# The biaxial strain in the (001) plane at which ZrTiO4 (I-4m2) attains a given volume per atom

Calculations with LDA in VASP serve to find the biaxial strain in the (001) plane at which the volume per atom of ZrTiO4 (I-4m2) equals 12.29 Å³ within 0.01 Å³. Calculations are available only at -3, -2, -1 and 0 %.

The search starts at 0 %, which gives 12.51 Å³. It is known that stretching a crystal usually gives it more volume. As the current value is too high, the next run uses -2 % and gives 12.37 Å³. Drawn through the last two runs, a straight line meets the target at about -3.1 %. The next run is at -3 %, the nearest setting, and gives 12.30 Å³. The search thus ends after three runs, the target of 12.29 Å³ being met within the tolerance.